This entry tracks the search for the biaxial strain in the plane normal to [001] that brings the shortest interatomic distance of ZrSiO (P4/nmm) to 2.15 Å, within 0.01 Å, using PBEsol calculations in the unnamed plane-wave code. Runs exist for -0.25, 0, +1.01 and +2.69 % and for no other settings.

The first run, at 0 %, gives 2.18 Å. Too high so far. To see which way the value moves, we add a run at -0.25 %, which gives 2.19 Å. A linear estimate from the last two runs points to about +0.75 %. We use +1.01 %, the closest setting available, and get 2.17 Å. Drawing a straight line through the last two results puts the target near +2.27 %. The nearest setting we can use is +2.69 %, with a result of 2.15 Å. This is close enough to the target of 2.15 Å, and the search ends after four runs.